**A screen of crystals that contain silicon by minimum direct gap**

The question addressed here is which of 14 crystals that contain silicon reaches a minimum direct gap of 0.67 eV, allowing a deviation of 0.10 eV. Candidates were calculated singly with SCAN in VASP.

For each candidate, the mean nearest-neighbour distance has already been calculated. These values are collected below.

```
candidate          mean nearest-neighbour distance (Å)
Si4SnC5 (P3m1)                                    1.90
Si2GeSnO8 (Cmmm)                                  1.82
Si3As4 (P-43m)                                    2.39
Si7Ge (P-43m)                                     2.36
HfSi2SnO8 (Cmmm)                                  1.83
Si3SnO8 (Cmmm)                                    1.80
TiSiO4 (Pmn2_1)                                   1.82
TiSiO4 (Cmmm)                                     1.82
Si2SnC3 (I-4m2)                                   1.95
Si5Ge7 (Pm)                                       2.39
Si3P4 (P-43m)                                     2.27
Si3Ge5Sn2 (I-4m2)                                 2.47
Si13Sn (R3)                                       2.36
SiGe (P-3m1)                                      2.38
```

Among crystals that contain silicon, a larger mean nearest-neighbour distance has in earlier results mostly gone together with a smaller minimum direct gap, and the search makes use of this.

Starting with TiSiO4 (Pmn2_1), the result is 2.00 eV. As the result exceeds the target, the search moves to a larger mean nearest-neighbour distance. The next candidate, Si3P4 (2.27 Å), yields 0.79 eV. To lower the result, a candidate with a larger mean nearest-neighbour distance is needed. Si7Ge, at 2.36 Å, gives 0.60 eV. Since the value is within the tolerance, this crystal is identified as the one sought, and no further candidates need to be examined.